Li3Bi (Fm-3m): adjusting the strain along [111] under uniaxial stress to reach a set density

Using SIESTA and PBE+D3(BJ), we search for the strain along [111] under uniaxial stress at which Li3Bi (Fm-3m) reaches a density of 5.447 g/cm³ within 0.006 g/cm³. Calculations are available only at the following settings: -2.25, -1.5, -0.75 and 0 %.

A first calculation at 0 % returns 5.404 g/cm³. Physics tells us that stretching a crystal usually lowers its density. With the current value too low, the search moves to −1.5 %, which gives 5.487 g/cm³. The linear estimate from the last two runs is about −0.78 %. Taking the nearest setting, −0.75 %, we find 5.445 g/cm³. We have reached the target of 5.447 g/cm³ within the tolerance, so we stop.